## Dependence of the volume per atom of ZnO (zinc blende) on share of Zn replaced by Cd

For ZnO (zinc blende), the share of Zn replaced by Cd that gives a volume per atom of 16.3 Å³ within 0.3 Å³ is determined with SevenNet-l3i5, using SevenNet. Calculations can be carried out at 0, 25, 50, 75 and 100 % and at no other settings.

A first run is made at 0 % and gives 12.4 Å³. The first run was made at one end of the available settings, and its value was too low. Only settings on one side remain, so 50 % was run next. It gave 14.6 Å³. A straight line through the last two runs reaches the target at about 89 %. The nearest available setting, 100 %, gives 17.1 Å³. A straight-line estimate through the last two points gives about 84 %. The nearest available setting is 75 %, and it yields 15.8 Å³. Between the adjacent settings 75 % and 100 % the result passes 16.3 Å³, but neither run is within the tolerance. The search therefore ends with no setting found. 15.8 Å³, for 75 %, is the closest value, and a straight line between the two results reaches 16.3 Å³ at about 85 %.